Using UPET at the PET-OMAD-S level, we search for the biaxial strain in the (001) plane at which the volume per atom of BaYCu2O5 (P4/mmm) equals 12.04 Å³ within 0.01 Å³. The available runs are restricted to settings of -2.25, -1.5, -0.75 and 0 %.

An initial calculation at 0 % yields 12.13 Å³.

The current value is too high. As stretching a crystal usually gives it more volume, the appropriate next setting is -1.5 %, for which the calculation returned 11.95 Å³.

A linear estimate based on the last two runs places the target near -0.75 %. The closest available setting is -0.75 %, which yields 12.04 Å³.

The value thus meets the target of 12.04 Å³ within the stated tolerance, and the search ends here after three runs.

All runs described above are collected in the table below, in chronological order.

```
strain (%)  volume per atom (Å³)
0                          12.13
-1.5                       11.95
-0.75                      12.04
```